A target maximum gap near the Fermi level among gallium-doped crystals that contain germanium

The question is which of 10 gallium-doped crystals that contain germanium has a maximum gap near the Fermi level of 0.4 eV, within 0.1 eV. The maximum gap near the Fermi level is calculated one candidate at a time with r2SCAN in VASP 6.6.1.

The change in volume per atom of each candidate is known from earlier calculations. The values are listed below.

```
candidate     crystal structure                      defect  change in volume (%)
ZnGeO3                      R3c  Ga-doped, cell of 40 atoms                  1.96
Si13Ge3                      Cm  Ga-doped, cell of 32 atoms                  0.46
Mg2SiGeO6                    R3  Ga-doped, cell of 40 atoms                  2.09
SiGe2SnO8                  C2/m  Ga-doped, cell of 48 atoms                 −1.08
SiGeSn2O8                  Cmmm  Ga-doped, cell of 48 atoms                  0.64
Si3Ge                     P-3m1  Ga-doped, cell of 32 atoms                 −0.01
Mg4Si2GeSnN8                 P1  Ga-doped, cell of 32 atoms                  1.85
Si7Ge6C                      R3  Ga-doped, cell of 28 atoms                  0.44
SiGeSnN4                   Imma  Ga-doped, cell of 28 atoms                  0.57
Mg2TiGeO6                    R3  Ga-doped, cell of 40 atoms                  0.73
```

Earlier results for gallium-doped crystals that contain germanium show that those with a larger change in volume per atom mostly have a larger maximum gap near the Fermi level. This trend guides the choice of candidates.

The first candidate is Ga-doped SiGeSn2O8. Its maximum gap near the Fermi level comes out as 2.3 eV. The target is lower than this result. A candidate with a smaller change in volume per atom is therefore chosen. Ga-doped Si3Ge, at −0.01 %, gives 0.4 eV. This crystal meets the requirement. The search ends after two runs.